# Tuning the band gap of CaTiMoO6 (P312) by strain along [0001] under uniaxial stress

The aim is to find the strain along [0001] under uniaxial stress that gives CaTiMoO6 (P312) a band gap of 2.73 eV, to within 0.01 eV. Runs with AM05 in Quantum ESPRESSO settle the question. The crystal structures were relaxed with r2SCAN before these calculations. Runs are available only at the following settings: -2, -1, 0, +1 and +2 %.

A first run at 0 % yields 2.68 eV.

The value is below the target, and a single run cannot tell the direction. A second run at −1 % gives 2.65 eV.

A linear estimate from the last two runs points to about +1.7 %. The run is made at +2 %, the nearest available setting, and yields 2.73 eV.

That falls within the tolerance, which completes the search in three runs.